**Identifying a candidate with the required volume per atom among crystals that contain oxygen**

The aim is to find which of 13 crystals that contain oxygen has a volume per atom of 23.935 Å³, to within 0.300 Å³. The volume per atom is calculated for one candidate at a time with r2SCAN in VASP. The mean atomic mass is already known for every candidate and is listed below.

```
candidate   structure  mean atomic mass (u)
ZrHf2O6        I4/mmm                    60
SnO2             Pccn                    50
HfSO            P2_13                    76
Ba2HfTiO6        Amm2                    60
LiNO2            Imm2                    13
NbO2           I4_1/a                    42
Cd4Bi2O        I4/mmm                   126
SrCaTiSnO6       Pmmm                    39
TaVO5            Cmmm                    45
AlPO4            Pnma                    20
ZnSn3O4          Cmmm                    61
La2MgBiO6         R-3                    61
TiO2             C2/m                    27
```

Earlier results for crystals that contain oxygen show that those with a higher mean atomic mass mostly have a larger volume per atom, and this guides the choice of candidates. The search starts with SnO2, which gives 18.057 Å³. The result lies below the target. The next choice, HfSO, has a higher mean atomic mass of 76 u and gives 15.116 Å³. The rule of thumb fails for HfSO, whose result lies further from the target, so the mean atomic mass cannot be all that matters. The search continues from here. Since the result is below the target, Cd4Bi2O is chosen next for its higher mean atomic mass of 126 u. Its result is 23.977 Å³. This is the crystal that was sought, and the search ends here.